The question is which of 9 crystals that contain bromine has a band gap of 1.055 eV, within 0.100 eV. Candidates were calculated one after another with PBE+D3 using CP2K. Relaxation of the crystal structures had been carried out with PBE+D3(BJ) before these calculations. Each candidate's mean atomic mass, known beforehand, is shown below.

```
candidate  structure  mean atomic mass (u)
Sb4S4I3Br         Pm                    90
GaAgBr4         C2/m                    83
InCuBr4         C2/m                    83
In2PBr        Pmn2_1                    85
Mg2Br3Cl        P2/m                    54
Rb5PBr2       P4/mmm                    77
Hg2PBr           R3m                   128
ZnCdBr4         C2/m                    83
SbSBr           Pnma                    78
```

Among crystals that contain bromine, a higher mean atomic mass has been found in earlier results to go mostly with a smaller band gap, and the choice of candidates was guided accordingly.

1. First, SbSBr was calculated, yielding a band gap of 1.595 eV.
2. As the value exceeded the target, In2PBr, whose mean atomic mass is higher at 85 u, was calculated next and gave 0.253 eV.
3. As the value fell short of the target, GaAgBr4, whose mean atomic mass is lower at 83 u, was calculated next and gave 1.014 eV.

The result matches the target of 1.055 eV, and the search among the crystals was ended.